Problem: find the thickness of a film with (10-11) faces for which the band gap of LiNbO3 (R-3) equals 3.58 eV within a tolerance of 0.01 eV. Calculations use vdW-DF2 in SIESTA 5.4.2. The crystal structures were relaxed beforehand with PBE. Consider only 4.3, 8.7, 13 and 17.3 Å, since runs at any other setting are not possible here.

At 4.3 Å, the calculation yields 3.08 eV. At the outermost setting the value is too low. The remaining candidates all lie on one side, and the next is 13 Å. This run gives 3.58 eV. The result is within the tolerance of the target value, so no further run is needed. The search took two runs.